The surface energy of films that contain vanadium and the search for a target value

Among 9 films that contain vanadium, one with a surface energy of 2.5 J/m², within 0.1 J/m², is sought. Candidates are calculated one at a time with PBEsol in the unnamed code.

Earlier calculations supply the mean nearest-neighbour distance for all candidates, which are listed here.

```json
[
  {"candidate": "VMo4Si2Ge(101)", "crystal structure": "I4/mcm", "film": "6.5 Å", "mean nearest-neighbour distance (Å)": 2.52},
  {"candidate": "V8Pt(101)", "crystal structure": "I4/mmm", "film": "8.6 Å", "mean nearest-neighbour distance (Å)": 2.44},
  {"candidate": "TiVGe2(100)", "crystal structure": "Imm2", "film": "4.8 Å", "mean nearest-neighbour distance (Å)": 2.49},
  {"candidate": "VMoC(100)", "crystal structure": "I-4m2", "film": "8.3 Å", "mean nearest-neighbour distance (Å)": 2.00},
  {"candidate": "Nb2VWO8(010)", "crystal structure": "Cmm2", "film": "10.2 Å", "mean nearest-neighbour distance (Å)": 1.93},
  {"candidate": "TiVC2(110)", "crystal structure": "P4/mmm", "film": "10.5 Å", "mean nearest-neighbour distance (Å)": 2.04},
  {"candidate": "MgVO3(110)", "crystal structure": "Cmcm", "film": "9.3 Å", "mean nearest-neighbour distance (Å)": 1.78},
  {"candidate": "Li2VAlO4(100)", "crystal structure": "Pmmn", "film": "4.0 Å", "mean nearest-neighbour distance (Å)": 1.85},
  {"candidate": "NbVO4(100)", "crystal structure": "Imm2", "film": "3.9 Å", "mean nearest-neighbour distance (Å)": 1.83}
]
```

For films that contain vanadium, earlier results show that the surface energy is mostly higher when the mean nearest-neighbour distance is larger, so the next candidate is chosen with that in mind.

The search starts with V8Pt(101), which gives 3.0 J/m².

The result is too high. Next is VMoC(100), whose mean nearest-neighbour distance is smaller at 2.00 Å, and it gives 2.5 J/m².

That meets the target: VMoC(100), with 2.5 J/m², found in two runs.